For Te (P3_121), the shear strain between [0001] and [1-100] required to bring the minimum direct gap to 1.058 eV, within 0.008 eV, was established by a series of HSE06 calculations with the unnamed plane-wave code. The available settings are restricted to 0, +1.5, +3 and +4.5 %.

A value of 1.082 eV resulted from the initial run at 0 %.
The first run sat at the edge of the available settings and exceeded the target. The search therefore moved inward to +1.5 %, where the result was 1.043 eV.
The search ends without a suitable setting. The target of 1.058 eV lies between the results for the neighbouring settings 0 % and +1.5 %, but neither of them is within the tolerance. The closest result, 1.043 eV, is obtained with +1.5 %. Linear interpolation between the two results places the target at approximately +0.9 %.